Which of 9 crystals that contain lead has a density of states near the Fermi level of 0.59 states/eV per atom, within 0.01 states/eV per atom? We calculate the density of states near the Fermi level candidate by candidate with AM05 in VASP 6.6.1. We start from the mean atomic mass, which is known for all candidates:

| candidate | mean atomic mass (u) |
|---|---|
| InPbSe2 (P4/mmm) | 119.99 |
| TiNbPb2O6 (P4/mmm) | 65.12 |
| CaLiPb (P-6m2) | 84.74 |
| ZrTaPb2O6 (P4/mmm) | 78.26 |
| NbSnPb2O6 (P4/mmm) | 72.20 |
| Ga4Pb (P4/nbm) | 97.22 |
| BaPbP (P-6m2) | 125.17 |
| YPb3 (Cu3Au type) | 177.63 |
| GeSnPbC (P3m1) | 102.64 |

Earlier results for crystals that contain lead show that those with a higher mean atomic mass mostly have a higher density of states near the Fermi level. This guides the choice of the next candidate.

We begin with NbSnPb2O6 and find 0.39 states/eV per atom. Since the result is too low, we go to a higher mean atomic mass: BaPbP, at 125.17 u, gives 0.39 states/eV per atom. Too low. Next comes YPb3, with a higher mean atomic mass of 177.63 u. We obtain 0.59 states/eV per atom. The value meets the target of 0.59 states/eV per atom within the tolerance, so this crystal is the one we want.